Biaxial strain in the (001) plane as a route to a target density in W2MoSi6 (C222)

The aim is to find the biaxial strain in the (001) plane at which W2MoSi6 (C222) has a density of 8.840 g/cm³, within 0.010 g/cm³. Each run is a PET-OMAD-S calculation in UPET 0.3.1. The search is limited to the settings -1, -0.5, 0, +0.5 and +1 %, since runs are possible there and nowhere else.

At 0 %, the first value is 8.780 g/cm³. The current result is too low, and stretching a crystal usually lowers its density. The search therefore continues with −1 %, which gives 8.891 g/cm³.

A linear estimate from the last two runs points to about −0.54 %. The closest setting on offer is −0.5 %. It gives 8.835 g/cm³. That meets the target within the tolerance, so the search finishes with three runs.